For Si9Ge3N16 (P1), the volume per atom should come to 11.64 Å³, within 0.01 Å³. Calculations with GFN1-xTB in tblite determine the biaxial strain in the (100) plane needed. Calculations are available only at the following settings: -1.5, -1, -0.5 and 0 %.

The first run, at 0 %, gives 11.79 Å³.

So far the result is too high. It is known that stretching a crystal usually gives it more volume. The search therefore continues with -0.5 % and obtains 11.72 Å³.

The last two runs, joined by a straight line, point to about -1.07 %. The run at -1 %, the nearest setting, gives 11.64 Å³.

The search is complete, since the result now meets the target of 11.64 Å³ within the tolerance. It used three runs.